Problem: at which share of K replaced by Na does the refractive index at 193 nm of KHS (Pmc2_1) reach 1.88, within 0.01? Calculations with PBEsol (shifted to the DD-r2SCANH gap) in VASP 6.6.1 answer this. Only the following settings are available: 0, 25, 75 and 100 %.

At 0 %, the first run gives 1.78. Result of the first run: too low, at an extreme setting. That leaves the settings on one side only. Next: 25 %, which gives 1.80. Not far enough yet, so the search continues past the last setting to 75 %, with 1.88. This meets the target: 75 % gives 1.88, after three runs.